### Candidates from sheets that contain indium for a given minimum direct gap

Question: which of 15 sheets that contain indium has a minimum direct gap of 0.94 eV, within 0.05 eV? The minimum direct gap is calculated for one candidate at a time, with PBE+D3(BJ) in GPAW. Known mean nearest-neighbour distance values for the candidates, from earlier calculations:

```
candidate                           form  mean nearest-neighbour distance (Å)
In2SeS        parallel, Se over a hollow                                 2.59
AlInS3                          2 layers                                 2.40
Ga3InSe4                    single layer                                 2.50
Ga5InTe6                    single layer                                 2.59
Ga5InSe6                        2 layers                                 2.49
Ga3InSe2S2                  single layer                                 2.42
Ga2In2TeSe3                     2 layers                                 2.55
InBrO                           2 layers                                 2.33
InSe                parallel, Se over In                                 2.66
GaIn5Se5S                       2 layers                                 2.58
AlInCdS4     parallel, S over a deeper S                                 2.38
AlInO3                      single layer                                 1.98
GaInS2                parallel, S over S                                 2.45
GaInTeSe         turned 180°, Te over Se                                 2.64
In2TeSe          turned 180°, Se over In                                 2.75
```

For sheets that contain indium, earlier results link a larger mean nearest-neighbour distance with a smaller minimum direct gap in most cases. Candidates are picked with this in mind. For GaInTeSe, taken first, the minimum direct gap is 1.26 eV. The result is above target. Next comes In2TeSe, whose mean nearest-neighbour distance is larger at 2.75 Å, and it gives 0.91 eV. Match found. The search ends with this crystal.